We searched 17 crystals of three elements for one with a longitudinal speed of sound of 7.5 km/s (within 0.2 km/s). Candidates were calculated one after another with PET-MAD-S 1.6 in UPET. The table below lists the volume per atom of each candidate, taken from earlier calculations.

```
candidate,volume per atom (Å³)
W2MoO9 (Cmmm),14.90
CdHgS2 (Pmn2_1),25.77
Zr2CN (P4/mmm),12.60
Ga4AsP3 (P-43m),20.85
ScAgS2 (P-42_1m),19.37
InPt6As (P4/mmm),15.80
Sc4InN5 (R-3m),11.51
Ti2NbN3 (I4/mmm),9.98
MgZn4S5 (I-4m2),20.16
Sc3AlN4 (R-3m),10.50
Th3LaZn2 (Fmm2),27.22
HfGeN2 (P4/mmm),11.62
PdPtBr8 (Imm2),27.49
MoPbO3 (cubic perovskite),12.69
Ba3Al2Pb2 (Immm),36.93
Cr2CO (P-6m2),8.36
Nb6SnPb (Pm-3),18.99
```

We used a trend from earlier results for crystals of three elements: those with a larger volume per atom mostly have a lower longitudinal speed of sound. For Ba3Al2Pb2, the first candidate, the result was 3.2 km/s. This was too low, so a crystal with a smaller volume per atom came next: Ga4AsP3, whose volume per atom is 20.85 Å³. It gave 5.5 km/s. The value was below the target. We moved to a smaller volume per atom and took W2MoO9 (14.90 Å³), which gave 7.5 km/s. This crystal met 7.5 km/s, which ended the search after three runs.